# Which value of the biaxial strain in the (001) plane gives Pt2SnPb7 (Cm) the required mean nearest-neighbour distance

The task: find the biaxial strain in the (001) plane at which Pt2SnPb7 (Cm) has a mean nearest-neighbour distance of 2.8553 Å, give or take 0.0009 Å. Each trial is a PET-OMAD-S calculation run in UPET 0.3.1. Only the settings -1, -0.5, 0, +0.5 and +1 % are open to us, so we work with these.

The first run, at 0 %, gives 2.8618 Å. With the result too high, we use a piece of physics: stretching a crystal usually moves its atoms apart. That puts the next setting at −1 %, and the calculation gives 2.8529 Å.

From the last two results, a straight line suggests about −0.73 %. So we try −0.5 %, the nearest available setting. The result is 2.8573 Å. Settings −1 % and −0.5 % sit next to each other and bracket the target of 2.8553 Å, but both results fall outside the tolerance. So there is no setting to report, only the closest one, −0.5 %, which gives 2.8573 Å. Interpolating linearly between the two gives an estimate of about −0.73 %.